This entry determines, by calculations with HSE06 in VASP 6.6.1, the biaxial strain in the (100) plane that brings the minimum direct gap of Al2In4SbAs5 (Cm) to 0.861 eV within 0.010 eV. Before these calculations, the structures were relaxed with r2SCAN. The available runs are limited to the settings -2, -1, 0, +1 and +2 %.

At 0 %, the starting point, the result is 0.938 eV. This is too high, and a single run cannot show which way to move, so a second run is made at −2 %. It gives 0.979 eV. The previous step led away from the target. Reversing direction, a run at +2 % yields 0.694 eV. With the target between the values for 0 % and +2 %, the next calculation is made at +1 %, yielding 0.860 eV. That result lies within the tolerance, and the search is complete. An interpolation between the runs places the exact value of 0.861 eV at about +0.99 %.